# Screening films with (010) faces by electron affinity

We look for a crystal with an electron affinity of 4.082 eV, within 0.040 eV. There are 9 films with (010) faces to choose from. Each candidate is calculated on its own, with PBEsol in GPAW. Earlier calculations provide one more number per candidate, the band gap. See the table.

```
candidate         crystal structure             film  band gap (eV)
HfPt2TeSe5(010)                  Cm            3.8 Å           0.52
AlInO3(010)                      Cc            6.1 Å           2.09
BeCd4Te3Se2(010)                 Cm            8.7 Å           1.61
AlGaInAs3(010)                 Imm2            6.2 Å           0.16
Ga5Sb4As(010)                    Cm            8.5 Å           0.64
MgSiP2(010)                  Pna2_1            8.1 Å           1.54
Ge3SnTe2Se2(010)                 Cm           10.3 Å           0.49
Ge3Sn(010)                   P2_1/m  6.2 Å, H-capped           1.68
Ge2PNO(010)                      Cc            9.3 Å           1.24
```

Earlier results for films with (010) faces show a pattern. Those with a larger band gap mostly have a smaller electron affinity. This guides our choice. The first candidate is BeCd4Te3Se2(010). The calculation gives 3.898 eV. The value is below the target. So the next crystal should have a smaller band gap. Ge2PNO(010) has 1.24 eV, and it gives 4.485 eV. A straight line through the last two results reaches the target at a band gap of about 1.49 eV. The nearest remaining candidate is MgSiP2(010), with 1.54 eV. We get 4.074 eV. The search ends here, after three runs. This is the crystal we looked for.